The search covers 11 crystals that contain lanthanum and looks for a volume per atom of 12.253 Å³, allowing 0.900 Å³. Candidates are calculated singly with vdW-DF-cx, using SIESTA 5.4.2.

The following table lists the known mean atomic mass of each candidate.

```json
[
  {"candidate": "LaAl2BiO6", "structure": "I-42m", "mean atomic mass (u)": 50},
  {"candidate": "LaIr3", "structure": "R-3m", "mean atomic mass (u)": 179},
  {"candidate": "LaY3I4O4", "structure": "I4mm", "mean atomic mass (u)": 81},
  {"candidate": "La3YI4O4", "structure": "I4mm", "mean atomic mass (u)": 90},
  {"candidate": "Cs2NaLaCl6", "structure": "Fm-3m", "mean atomic mass (u)": 64},
  {"candidate": "LaGaO3", "structure": "cubic perovskite", "mean atomic mass (u)": 51},
  {"candidate": "LaAl2", "structure": "cubic Laves", "mean atomic mass (u)": 64},
  {"candidate": "LaTe", "structure": "rock salt", "mean atomic mass (u)": 133},
  {"candidate": "NaLaZr2O6", "structure": "Amm2", "mean atomic mass (u)": 44},
  {"candidate": "LaAlO3", "structure": "I4/mcm", "mean atomic mass (u)": 43},
  {"candidate": "LaNi2Ge2", "structure": "I4/mmm", "mean atomic mass (u)": 80}
]
```

Among crystals that contain lanthanum, earlier results show that those with a higher mean atomic mass mostly have a larger volume per atom. This guides the choice of the next candidate.

The search starts with LaAl2BiO6, and the calculation gives 10.892 Å³. Since the result lies below the target, a crystal with a higher mean atomic mass is taken next: LaGaO3, at 51 u, which gives 11.787 Å³. This crystal satisfies the target within the tolerance, which ends the search after two runs.